**Picking one of the crystals that contain silicon by its minimum direct gap**

Out of 15 crystals that contain silicon, which has a minimum direct gap of 4.750 eV, within 0.200 eV? I computed candidates one after another with r2SCAN in VASP 6.6.1. All structures had been relaxed with PBEsol before these runs. The mean atomic mass is already known for each candidate:

```
candidate   structure  mean atomic mass (u)
LuNbSi2O8       I-4m2                  37.7
Hf3Si3N8           R3                  52.3
ScNbSi2O8       I-4m2                  26.8
SiPb6O8        P6_3mc                  93.3
Mg6SiO8        P6_3mc                  20.1
TiSi2O6            C2                  22.2
SiGe3           P-6m2                  61.5
ZrSiO4          P-4m2                  30.6
Si3GeSn2N8         Pm                  36.2
ZrHfSi2Se8      I-4m2                  79.8
TiSi3O8           R3m                  21.7
HfSiO4       I4_1/amd                  45.1
SiPbC2           P3m1                  64.8
Si7Ge5           Pmm2                  46.6
Si2Sn              Cm                  58.3
```

Going by past results for crystals that contain silicon, those with a higher mean atomic mass mostly show a smaller minimum direct gap, and the candidate is chosen accordingly.

The first candidate is ZrHfSi2Se8, with a minimum direct gap of 1.305 eV. Too low. A lower mean atomic mass should help, so the next candidate is LuNbSi2O8, with a mean atomic mass of 37.7 u. It gives 3.406 eV. As the value fell short of the target, TiSi2O6, whose mean atomic mass is lower at 22.2 u, was calculated next and gave 4.824 eV. It matches 4.750 eV, which ends the search after three runs.